Which of 12 crystals of space group Cm has a formation energy of -0.7572 eV/atom, within 0.0500 eV/atom? We calculate the formation energy one candidate at a time with PBEsol in Quantum ESPRESSO.

Earlier calculations give the volume per atom of each candidate, listed below.

```
candidate      volume per atom (Å³)
TaNb4N5                        10.6
ZnHg3Se2S2                     25.4
MgZnCd2Hg2O6                   15.0
MgCd2Hg3O6                     16.0
Zn3CuO4                        11.7
Sc2Zn2AlInO8                   11.8
Zn2SeS                         20.7
Ga2In4SbAs2P3                  25.8
Al2GaSbN2                      14.7
Cs2IBrO6                       19.6
YSc2Al3N6                      10.4
Ga6P5N                         18.5
```

Among crystals of space group Cm, a larger volume per atom has mostly gone with a higher formation energy in earlier results, which helps us decide what to try. We start with ZnHg3Se2S2, whose formation energy comes out as -0.2992 eV/atom. Since the result is above the target, we pick a crystal with a smaller volume per atom, namely Zn2SeS (20.7 Å³). It gives -0.7311 eV/atom. This is close enough, so the search ends with this crystal after two runs.